Uniaxial stress of MnCo2Pb (Heusler) versus strain along [001] under uniaxial stress: search for a target value

The aim is to find the strain along [001] under uniaxial stress at which the uniaxial stress of MnCo2Pb (Heusler) reaches 1.85 GPa, within 0.20 GPa. Calculations with MS-B86bl in VASP 6.6.1 are used. The available settings are limited to -1.5, -0.75, +0.75 and +1.5 %.

A first run at -1.5 % gives -1.99 GPa. The value so far is too low. Since more stretching needs more tensile stress, the next setting is +0.75 %, which gives 0.85 GPa. A straight line through the last two runs reaches the target at about +1.54 %. The nearest available setting, +1.5 %, gives 1.73 GPa. The result is within tolerance, which ends the search after three runs.